# How I found the pressure for a chosen mean nearest-neighbour distance in Pd (fcc)

At what pressure does Pd (fcc) reach a mean nearest-neighbour distance of 2.6595 Å, within 0.0030 Å? I worked it out with LDA calculations in SIESTA. For this I'm restricted to runs at 0, 5, 10, 15 and 20 GPa.

I started at 10 GPa and got 2.6805 Å. So far the value is too high. We know that pressure usually brings the atoms closer together, so the next setting I tried was 15 GPa. It gave 2.6658 Å. The last step helped but wasn't enough, so I went further to 20 GPa, which comes out at 2.6528 Å. Neither 15 GPa nor 20 GPa is within the tolerance, although 2.6595 Å lies between their results and there is no setting in between. 15 GPa is the closest, giving 2.6658 Å. Linear interpolation gives about 17.4 GPa for the target.

The table below lists all of these runs in the order I ran them.

| pressure (GPa) | mean nearest-neighbour distance (Å) |
|---|---|
| 10 | 2.6805 |
| 15 | 2.6658 |
| 20 | 2.6528 |